Lattice parameter c of Al3GaIn2N6 (P31m) as a function of share of N replaced by P

The share of N replaced by P is varied until the lattice parameter c of Al3GaIn2N6 (P31m) equals 6.3441 Å to within 0.0600 Å. Each run is a calculation with SevenNet-0 in SevenNet. The set of admissible settings is restricted to 0, 33.3, 50, 83.3 and 100 %.

A first calculation is carried out at 100 %. It gives 6.5211 Å. At the extreme setting used first, the computed value is too high. The remaining settings lie on a single side, and 50 % is taken next. It gives 5.8320 Å. A linear estimate based on the last two results places the target near 87 %. The run is made at the closest available setting, 83.3 %, and yields 6.3301 Å. The result matches the target within the tolerance, and the workflow stops after three runs.